Sr (bcc): setting the density by changing the biaxial strain in the (111) plane

The target is a density of 2.688 g/cm³ for Sr (bcc), with a tolerance of 0.007 g/cm³. The biaxial strain in the (111) plane is varied, and each setting is calculated with r2SCAN+rVV10 in VASP 6.6.1. Only the values -1.5, -0.75, 0, +0.75 and +1.5 % can be sampled in the calculations.

The first run, at 0 %, gives 2.653 g/cm³.

The value is too low at this point. We moved to -1.5 %, since stretching a crystal usually lowers its density. The new value is 2.723 g/cm³.

From a straight line through the last two points, the target lies at about -0.75 %. The run at -0.75 % gives 2.687 g/cm³.

This meets the target of 2.688 g/cm³ within the tolerance. The search ends.